# Which of the crystals of space group P6_3/mmc has the shear modulus we want

We look for a crystal with a shear modulus of 490.73 GPa, within 5.00 GPa, among 16 crystals of space group P6_3/mmc, calculating one candidate after another with PET-OMAD-S in UPET 0.3.1. Here are the candidates alongside their volume per atom, as found in earlier calculations.

```
candidate,volume per atom (Å³)
C,5.640
KHgAs,29.387
KNbO2,12.429
Li2CuAs,14.591
AlCuO2,9.923
Hf4AlC3,14.348
SrMg2,30.421
Ti3GaC2,12.221
AlCN2,8.869
BaO,24.386
ZrBeSi,14.237
Pd,14.569
RuMoN2,9.720
BaLiP,24.788
LiGaC,12.265
Ta2PC,13.254
```

For crystals of space group P6_3/mmc, past results indicate that the volume per atom and the shear modulus tend to move in opposite directions. A larger volume per atom therefore points to a lower shear modulus, which informs the next choice.

The search opens with KHgAs, and the result is 17.38 GPa. That is too low, so the next candidate should have a smaller volume per atom: C, with 5.640 Å³. It gives 491.32 GPa. This is the crystal being sought, so the search ends here.